The question here is which share of Nb replaced by Ta gives NbP (I4_1md) a Young's modulus of 249.1 GPa, within 2.0 GPa, and we settled it with PET-OMAD-S calculations in UPET 0.3.1. Calculations are available only at 0, 25, 50, 75 and 100 %, so the answer is limited to these settings.

The first run, at 75 %, gives 267.6 GPa. As the result is too high and the direction is not yet known, a second run at 50 % followed, giving 257.6 GPa. By a linear estimate from the last two results the target lies near 29 %, so the next run was at 25 %, the closest available, giving 247.8 GPa. This lies within the tolerance around the target of 249.1 GPa, so the search ends after three runs.